# Adjusting biaxial strain in the (001) plane to reach a chosen band gap in BaTiO3 (I4/m)

Aim: find the biaxial strain in the (001) plane at which the band gap of BaTiO3 (I4/m) reaches 4.851 eV, within 0.020 eV. Calculations with GLLB-SC in GPAW 26.7.0 answer this. Before these calculations, the structures had been relaxed with r2SCAN. The available settings are -2, -1, 0, +1 and +2 %. No other setting can be run.

First run at +1 %. Result: 4.927 eV.

The value is too high. One run does not show the direction. A second run at 0 % gives 4.848 eV.

The target 4.851 eV is met within the tolerance. The search ends here.

Interpolating between runs, the setting for exactly 4.851 eV is about +0.04 %.